Searching crystals of two elements for a wanted minimum direct gap

I am looking for a crystal among 8 crystals of two elements whose minimum direct gap is 4.96 eV, within 0.20 eV. Each candidate is calculated in turn with r2SCAN+SOC in VASP 6.6.1. The crystal structures had been relaxed with PBEsol before these calculations. For all candidates the mean atomic mass is known in advance:

| candidate | mean atomic mass (u) |
|---|---|
| GaN (wurtzite) | 41.87 |
| HfO2 (I4_1/amd) | 70.16 |
| GaSb (zinc blende) | 95.74 |
| SiC (zinc blende) | 20.05 |
| AlN (rock salt) | 20.49 |
| GaP (zinc blende) | 50.35 |
| GaAs (wurtzite) | 72.32 |
| GaAs (zinc blende) | 72.32 |

For crystals of two elements, earlier results suggest that a higher mean atomic mass mostly goes with a smaller minimum direct gap, and the choice of candidates follows this.

GaN is calculated first and gives 2.33 eV. Too low, so I pick SiC, whose mean atomic mass is lower at 20.05 u. Its result is 5.05 eV. The search is complete after two runs, since this crystal is the one that was looked for.